**Finding the pressure that gives Si8Ge3C5 (Pm) a target density**

The search looks for the pressure that brings the density of Si8Ge3C5 (Pm) to 4.4 g/cm³ within 0.1 g/cm³, using PBEsol calculations in VASP. Each run must use one of the following settings: 0, 5, 10 and 20 GPa.

Starting at 5 GPa, the result is 4.1 g/cm³. So far the value is too low. Given that pressure raises the density, 10 GPa is run next and produces 4.2 g/cm³.

From a straight line through the last two results, the target lies near 20.0 GPa. At 20 GPa, the closest available setting, the result is 4.4 g/cm³. The result lies within the tolerance of the target, and the search stops after three runs.